The target is a Young's modulus of 88.6 GPa, within 3.0 GPa. The candidates are 17 crystals that contain antimony. They are calculated one after the other with SevenNet-l3i5 in SevenNet. Below are the candidates with their mean nearest-neighbour distance, taken from earlier calculations.

```
candidate             mean nearest-neighbour distance (Å)
Hg6Sb3As (R-3m)                                    2.8821
Fe3Sb (Cu3Au type)                                 2.6815
Al3Ga2InSb6 (Cm)                                   2.7049
Ba4NbSbS8 (C2/m)                                   2.6859
In3SbAsP (Pmm2)                                    2.6657
Y4NiPt3Sb4 (P-43m)                                 2.8068
GaAlSb2 (Pmc2_1)                                   2.6851
In2SbP (R-3m)                                      2.8550
Ga5SbAs3P (R3m)                                    2.4684
TiCuSb (P6_3/mmc)                                  2.6966
Al2Ga2InSb2As3 (Cm)                                2.5462
Ga2In3Sb3As2 (Cm)                                  2.6502
Ti6BiSb (P-6m2)                                    2.8806
B6Sb3AsP2 (P31m)                                   2.0670
InPtRuSb (Cm)                                      2.7056
AlB2Sb3 (Imm2)                                     2.3823
Ag2Sb2Te3Se (I4/mmm)                               2.9989
```

Earlier work on crystals that contain antimony links mean nearest-neighbour distance to Young's modulus. A larger mean nearest-neighbour distance mostly comes with a lower Young's modulus. The choice of candidates follows this.

For the first candidate, Ga5SbAs3P, the Young's modulus is 74.8 GPa. Too low. Next comes AlB2Sb3, whose mean nearest-neighbour distance is smaller at 2.3823 Å. Its result is 87.7 GPa. This crystal is the one we were looking for. The search ends after two runs.